Which of 15 films that contain arsenic has a minimum direct gap of 1.34 eV within 0.07 eV? The minimum direct gap is calculated with PBEsol in Quantum ESPRESSO, one candidate at a time.

The table lists the mean nearest-neighbour distance of each candidate from previous calculations.

| candidate | crystal structure | film | mean nearest-neighbour distance (Å) |
|---|---|---|---|
| In3As2P(11-20) | P3m1 | 4.3 Å | 2.54 |
| Al3In2As3P2(11-20) | R3m | 6.1 Å | 2.42 |
| GaIn4AsP4(010) | Cm | 4.1 Å | 2.43 |
| AlGa2AsP2(010) | Cm | 7.8 Å | 2.35 |
| Ga3Sb2As(100) | I-4m2 | 4.2 Å | 2.51 |
| GaIn2As3(100) | I-4m2 | 4.2 Å | 2.51 |
| K5Sr2As3(100) | I4/mmm | 5.4 Å | 3.18 |
| Ca4SbAsO(100) | I4mm | 9.1 Å | 2.54 |
| CaAlAs(11-20) | P3m1 | 9.9 Å | 2.66 |
| GaIn2AsP2(11-20) | P3m1 | 4.1 Å | 2.42 |
| CdSiAs2(11-20) | R3m | 8.2 Å | 2.39 |
| Cd2As2O7(110) | C2/m | 10.9 Å | 1.81 |
| SrAs2O6(11-20) | P-31m | 4.9 Å | 1.82 |
| Hg2AsI(11-20) | R3m | 6.8 Å | 2.59 |
| Ga3As2P(100) | Imm2 | 7.9 Å | 2.37 |

For films that contain arsenic, earlier results indicate that the minimum direct gap is mostly smaller where the mean nearest-neighbour distance is larger. This guides the choice.

The first candidate, Al3In2As3P2(11-20), gives 0.49 eV. This is too low, so a crystal with a smaller mean nearest-neighbour distance follows: Cd2As2O7(110) (1.81 Å), which gives 2.18 eV. Being too high, the result calls for a larger mean nearest-neighbour distance. AlGa2AsP2(010), with 2.35 Å, gives 1.30 eV. The search therefore ends here, with this crystal as the one sought.